The goal is a formation energy of −0.578 eV/atom, within 0.050 eV/atom. We test 8 crystals that contain aluminium one by one, using WC in SIESTA.

For each candidate, the mean nearest-neighbour distance is known from earlier calculations. The values are as follows.

```json
[
  {"candidate": "Hf2AlC (R-3m)", "mean nearest-neighbour distance (Å)": 2.4357},
  {"candidate": "InAlSb2 (R3m)", "mean nearest-neighbour distance (Å)": 2.7173},
  {"candidate": "AlGa3Bi3P (Cm)", "mean nearest-neighbour distance (Å)": 2.5693},
  {"candidate": "Al2SbAs (P4/mmm)", "mean nearest-neighbour distance (Å)": 2.7656},
  {"candidate": "MgZn2Al3Sb3Te3 (Cm)", "mean nearest-neighbour distance (Å)": 2.6690},
  {"candidate": "InAlN2 (R3m)", "mean nearest-neighbour distance (Å)": 1.9614},
  {"candidate": "Al5InN6 (Cm)", "mean nearest-neighbour distance (Å)": 1.9148},
  {"candidate": "TaAlO4 (Pbcn)", "mean nearest-neighbour distance (Å)": 1.8941}
]
```

For crystals that contain aluminium, mean nearest-neighbour distance and formation energy mostly rise together in earlier results. A larger mean nearest-neighbour distance therefore suggests a higher formation energy. For InAlN2, the first candidate, the formation energy is −0.769 eV/atom. Since the value is too low, we try Hf2AlC. Its mean nearest-neighbour distance of 2.4357 Å is larger. The result is −0.732 eV/atom. Below the target, the search moves to a larger mean nearest-neighbour distance and takes AlGa3Bi3P (2.5693 Å). This gives −0.006 eV/atom. The search ended without a match. The results so far and the search rule place the wanted mean nearest-neighbour distance between 2.4357 Å and 2.5693 Å. No untried candidate falls in that range. The closest result was that of Hf2AlC, at −0.732 eV/atom.